### Screening crystals of space group R-3c that contain oxygen by band gap

Which of these 12 crystals of space group R-3c that contain oxygen has a band gap of 3.286 eV, to within 0.200 eV? We find out by calculating candidates one after another with WC in FLEUR. We did not relax the structures in this step. That had already been done with PBE. For reference, the known values of mean atomic mass are:

\begin{tabular}{lr}
\hline
candidate & mean atomic mass (u) \\
\hline
LaGaO3 & 51 \\
LiBiO3 & 53 \\
Al2O3 & 20 \\
YAlO3 & 33 \\
Ga2O3 & 37 \\
LiNbO3 & 30 \\
Bi2O3 & 93 \\
Lu2O3 & 80 \\
Sc2O3 & 28 \\
Tl2O3 & 91 \\
LaAlO3 & 43 \\
Y2O3 & 45 \\
\hline
\end{tabular}

Within crystals of space group R-3c that contain oxygen, the band gap is mostly smaller when the mean atomic mass is higher, based on earlier results. We lean on that here. The first candidate is Tl2O3, and its band gap comes out at 0.000 eV. We fell short, so the next pick has a lower mean atomic mass. That is Y2O3, with 45 u, giving 4.382 eV. A linear estimate from the last two points lands at about 57 u for mean atomic mass. The closest remaining candidate is LiBiO3 (53 u), which gives 0.542 eV. Below target, so on to LaGaO3, where the mean atomic mass is lower (51 u). It gives 3.250 eV. That matches the target of 3.286 eV, and the search ends with this crystal.